Calculations with SCAN in VASP are run on 8 crystals of space group Pm, one after the other, until one has an effective electron mass of 0.121 mₑ within 0.020 mₑ. The geometries used here come from a prior PBEsol relaxation. For each candidate, the minimum direct gap from earlier calculations is shown in the table.

```
candidate	minimum direct gap (eV)
SiGePb2O8	0.411
Ba2SrTi3O9	2.742
TiSn2Pb3O9	2.577
HfTi3O8	3.651
Hf2SiGeO8	3.135
Al2In4SbP5	0.600
Al3InN4	2.559
Ga3InN4	1.278
```

The choice is guided by earlier results for crystals of space group Pm. In these, the effective electron mass is mostly larger where the minimum direct gap is larger.

We start with Ba2SrTi3O9, which gives 0.707 mₑ.

To bring the value down, a crystal with a smaller minimum direct gap is chosen. This is Ga3InN4 (1.278 eV), which gives 0.133 mₑ.

This is the crystal sought. The search ends after two runs.